# A hunt through lead vacancies in crystals that contain sulfur for a given defect formation energy

We have 10 lead vacancies in crystals that contain sulfur and want one with a defect formation energy of 1.966 eV, give or take 0.040 eV. Each candidate gets its own PBEsol calculation in VASP 6.6.1. The following table collects the outward shift of the neighbours of each candidate, as known from earlier calculations.

| candidate | crystal structure | defect | mean outward shift of neighbours (Å) |
|---|---|---|---|
| Li2GePbS4 | I-42m | Pb vacancy, cell of 31 atoms | 0.09 |
| Pb3SeS2 | P-3m1 | Pb vacancy (next to 3 S and 3 Se), cell of 23 atoms | 0.08 |
| Ni3Pb2S2 | R-3m | Pb vacancy (6-fold site), cell of 27 atoms | 0.08 |
| PbS2 | I4/mcm | Pb vacancy, cell of 23 atoms | 0.03 |
| PbS | rock salt | Pb vacancy, cell of 31 atoms | 0.05 |
| SnPb4TeS4 | Cm | Pb vacancy (site 1 of 4), cell of 29 atoms | 0.05 |
| Pd3Pb2S2 | R-3m | Pb vacancy (8-fold site), cell of 27 atoms | 0.00 |
| Sn2Pb3Se2S3 | R3m | Pb vacancy (site 2 of 3), cell of 29 atoms | 0.15 |
| MgPb3S4 | R-3m | Pb vacancy (site 1 of 2), cell of 31 atoms | 0.07 |
| PbSnS2 | Amm2 | Pb vacancy, cell of 23 atoms | 0.06 |

In earlier results for lead vacancies in crystals that contain sulfur, candidates whose outward shift of the neighbours is larger mostly have a defect formation energy that is higher. This guides which one the search tries. The first candidate is the Pb vacancy in PbS2, and its defect formation energy comes out at 0.650 eV. To raise the value, we try the Pb vacancy in Li2GePbS4, with an outward shift of the neighbours of 0.09 Å, which is larger. It returns 3.536 eV. The last two results, joined by a straight line, suggest an outward shift of the neighbours of about 0.06 Å. Among those left, the Pb vacancy in PbSnS2 (0.06 Å) fits best. Its result is 1.950 eV. The result meets the target of 1.966 eV, so this crystal is the answer.